The target is a substitution energy of 8.897 eV, within 0.300 eV, and the candidates are 11 arsenic-doped crystals. Calculations with PBEsol in VASP are run for one candidate after another.

Previous calculations have determined the change in volume per atom of each candidate. These values are collected in the table below.

```
candidate,crystal structure,defect,change in volume (%)
BaSrSi4,P2/m,"As-doped, cell of 24 atoms",0.616
PtP2,Pa-3,"As-doped, cell of 48 atoms",0.483
Al2CuS2O2,Imma,"As-doped, cell of 28 atoms",1.140
La2TaNbO8,C2,"As-doped, cell of 24 atoms",8.356
ZnSnBi2O6,R3,"As-doped, cell of 40 atoms",0.688
Al2In2SbP3,Pm,"As-doped, cell of 32 atoms",0.739
Si3SnO8,Cmmm,"As-doped, cell of 48 atoms",5.221
Ti4BS2N,P-3m1,"As-doped, cell of 32 atoms",4.623
TiPt6Si2,P-6,"As-doped, cell of 27 atoms",1.001
TiSi2,Cmcm,"As-doped, cell of 30 atoms",0.712
PtTeSe,P3m1,"As-doped, cell of 27 atoms",-0.664
```

Among arsenic-doped crystals, a larger change in volume per atom has mostly gone with a higher substitution energy in earlier results. This trend guides the choice of candidates. The first crystal to be calculated is As-doped BaSrSi4, and the result is -0.014 eV. The result is below the target. The search therefore moves to a crystal with a larger change in volume per atom, As-doped Si3SnO8 (5.221 %), which gives 8.761 eV. The search is complete after two runs, because this crystal matches the target within the tolerance.